To find out which biaxial strain in the (10-10) plane gives Ni5Pt3Si4 (P3m1) a volume per atom of 13.07 Å³, within 0.02 Å³, we carry out a series of PET-OMat-S calculations in UPET. Calculations are available only at the following settings: 0, +0.75, +1.5 and +2.25 %.

A first calculation at 0 % yields 12.77 Å³. The value so far is too low. Since stretching a crystal usually gives it more volume, the next setting to try is +1.5 %, which gives 12.96 Å³.

Following a straight line through the previous two results leads to about +2.37 %, so the next run is at +2.25 %. It gives 13.07 Å³. That is close enough to the target of 13.07 Å³, and the search stops.

For reference, all of the runs discussed so far are collected in the following table in the order in which they were made.

\begin{tabular}{lr}
\hline
strain (\%) & volume per atom (Å³) \\
\hline
0 & 12.77 \\
1.5 & 12.96 \\
2.25 & 13.07 \\
\hline
\end{tabular}